At what pressure is the density of NbAlRu2 (Heusler) equal to 9.38 g/cm³, within 0.01 g/cm³? PBEsol calculations in Quantum ESPRESSO 7.5 give the answer. The search is limited to 0, 1.5, 3 and 4.5 GPa, as runs at other settings are not possible.

A run at 3 GPa yields 9.43 g/cm³. 0 GPa comes next, because pressure raises the density and the value so far is too high. It gives 9.32 g/cm³. A straight line through the last two runs reaches the target at about 1.6 GPa. The nearest available setting is 1.5 GPa, which gives 9.37 g/cm³. This meets the target of 9.38 g/cm³ within the tolerance, and the search ends after three runs.

The table below lists all runs in the order they were made.

\begin{tabular}{lr}
\hline
pressure (GPa) & density (g/cm³) \\
\hline
3 & 9.43 \\
0 & 9.32 \\
1.5 & 9.37 \\
\hline
\end{tabular}